For AlGaAsP (Pmm2), we search for the biaxial strain in the (100) plane that gives a mean nearest-neighbour distance of 2.432 Å, with a tolerance of 0.001 Å. The calculations use GFN1-xTB in tblite. You can pick from 0, +0.75, +1.5 and +2.25 %, and no other settings are possible for the runs.

We start at 0 % and get 2.406 Å. We know that stretching a crystal usually moves its atoms apart. With the current value too low, that points towards +1.5 %, and the run there gives 2.423 Å.

From the last two runs, a linear estimate puts the target at roughly +2.29 %. We run at +2.25 %, as close as we can get, and obtain 2.432 Å. That is close enough to 2.432 Å, and the search ends after three runs.